# Finding a crystal with a chosen density among crystals that contain oxygen

We look for a crystal with a density of 4.999 g/cm³, give or take 0.200 g/cm³, among 13 crystals that contain oxygen. Each candidate is calculated in turn with rigid-ion Morse in LAMMPS.

Each candidate's mean atomic mass is already available and is shown in the table.

| candidate | mean atomic mass (u) |
|---|---|
| ZnNi4O5 (Immm) | 38.0 |
| BaCaSn2O6 (Amm2) | 51.1 |
| Ba2TiSnO6 (Fm-3m) | 53.7 |
| BaSr4O5 (Immm) | 56.8 |
| SnSiO4 (Ima2) | 35.1 |
| MgZn3O4 (C2/m) | 35.6 |
| SrSnO3 (Pnma) | 50.9 |
| ZrSiO4 (Cmc2_1) | 30.6 |
| BaTiSi3O9 (P-6c2) | 29.5 |
| Nd2NiO4 (I4/mmm) | 58.7 |
| MgZnO2 (P-3m1) | 30.4 |
| Sr3Ti2O7 (I4/mmm) | 39.2 |
| Li4SiGeO6 (Cm) | 18.7 |

To choose among the candidates, we relied on a trend seen in earlier results for crystals that contain oxygen: a higher mean atomic mass mostly comes with a higher density.

First we calculate Li4SiGeO6 and obtain 2.949 g/cm³. To bring the value up, we take SnSiO4, which has a higher mean atomic mass (35.1 u). This gives 2.320 g/cm³. Here the result for SnSiO4 went against the trend in mean atomic mass, moving away from the target. We take this into account and continue. Since the value is too low, the next choice is BaCaSn2O6, with a higher mean atomic mass of 51.1 u. Its result is 6.282 g/cm³. To bring the value down, we take Sr3Ti2O7, which has a lower mean atomic mass (39.2 u). This gives 4.961 g/cm³. Since this crystal meets the target, we stop here.